### Which biaxial strain in the (0001) plane gives Hf5AlSiC3 (R3m) the mean nearest-neighbour distance we want?

At which biaxial strain in the (0001) plane does the mean nearest-neighbour distance of Hf5AlSiC3 (R3m) reach 2.3676 Å, within 0.0010 Å? I answer this with PBEsol calculations in Quantum ESPRESSO. For this exercise, runs are possible at -1, 0, +1 and +2 % only.

The first calculation is at +2 %. It gives 2.3941 Å. With the value too high, I look at what we know: stretching a crystal usually moves its atoms apart. This points me to 0 %, and that run gives 2.3759 Å.

According to a linear estimate from the last two runs, about -0.9 % should hit the target. The nearest available choice is -1 %. It yields 2.3671 Å. This is within the tolerance of the target, so I stop here after three runs.